For BN (zinc blende), the biaxial strain in the (111) plane is sought at which the density comes to 3.547 g/cm³ (within 0.020 g/cm³). The runs use r2SCAN in VASP. The accessible settings are limited to -1.5, 0, +1.5 and +3 %.

Starting at 0 %, the result is 3.494 g/cm³.

−1.5 % is chosen next, because the value is too low and stretching a crystal usually lowers its density. It gives 3.593 g/cm³. No setting meets the target. −1.5 % and 0 % are neighbours whose results bracket 3.547 g/cm³, but neither lies within the tolerance. The closer is −1.5 %, with 3.593 g/cm³. A straight line between the two reaches 3.547 g/cm³ at about −0.8 %.